# Selecting from films that contain indium by surface energy

Among 14 films that contain indium, one with a surface energy of 1.628 J/m² is sought. The tolerance is 0.040 J/m². Candidates are calculated one after another with PBEsol in VASP 6.6.1.

The table shows the mean nearest-neighbour distance for each candidate. These values were obtained in earlier calculations.

```
candidate           crystal structure    film  mean nearest-neighbour distance (Å)
YSc2InN4(100)                  I4/mmm   7.0 Å                                 2.25
ScInO3(100)                      C2/m  11.5 Å                                 2.05
Ga2In3As2P3(11-20)                R3m   6.1 Å                                 2.44
ScInAu2(110)                  Heusler   9.5 Å                                 2.86
InN(110)                    rock salt   6.6 Å                                 2.21
Ga2InP3(110)                   Cmc2_1   3.9 Å                                 2.32
Al2GaIn3As3P3(010)                 Cm  12.3 Å                                 2.42
InAuSb2(11-20)                   P3m1   4.3 Å                                 2.66
AlGaInSb3(11-20)                 P3m1   8.9 Å                                 2.68
Al2GaInP4(010)                     Cm   5.9 Å                                 2.36
ScAl3In2N6(10-10)                P31m   9.8 Å                                 1.91
Al2In2AsN3(010)                    Cm   7.0 Å                                 1.99
Ga3In2As4P(11-20)                 R3m   6.1 Å                                 2.45
Ti2InN3(10-10)                  P-3m1   5.3 Å                                 1.88
```

Among films that contain indium, a larger mean nearest-neighbour distance mostly goes with a lower surface energy. The search uses this to pick candidates. The search starts with InAuSb2(11-20). The result is 0.398 J/m². This is below the target. The next crystal is ScAl3In2N6(10-10), whose mean nearest-neighbour distance of 1.91 Å is smaller. It gives 1.521 J/m². This result is too low. A crystal with a smaller mean nearest-neighbour distance is therefore next. This is Ti2InN3(10-10), with a mean nearest-neighbour distance of 1.88 Å. It gives 1.654 J/m². The target of 1.628 J/m² is reached within the tolerance. This crystal is the answer, found after three runs.